# Biaxial strain in the (0001) plane as a handle on the density of MnFe2Ni9 (P-3m1)

Here's a search for the biaxial strain in the (0001) plane at which MnFe2Ni9 (P-3m1) has a density of 8.867 g/cm³ (tolerance 0.030 g/cm³). All runs are SevenNet-l3i5, done in SevenNet. Runs are limited to -3, -1.5, 0, +1.5 and +3 %, and no other settings are available.

First run: 0 %, giving 8.676 g/cm³.

The current value is too low, and stretching a crystal usually lowers its density. That makes −1.5 % the sensible next step. It gave 8.854 g/cm³. That's within the tolerance, so the search is done.